To find the pressure that gives SiO2 (P6_3/mmc) a lattice parameter c of 8.57 Å (within 0.01 Å), I ran VASP with PBE at several settings. Keep in mind that the settings are limited to 0, 2, 4 and 6 GPa.

First I tried 0 GPa. The result was 8.61 Å. So far the value is too high. Since pressure usually shortens the lattice parameters, the next setting should be 2 GPa. It gives 8.57 Å. This lies within the tolerance of the target. The search took two runs.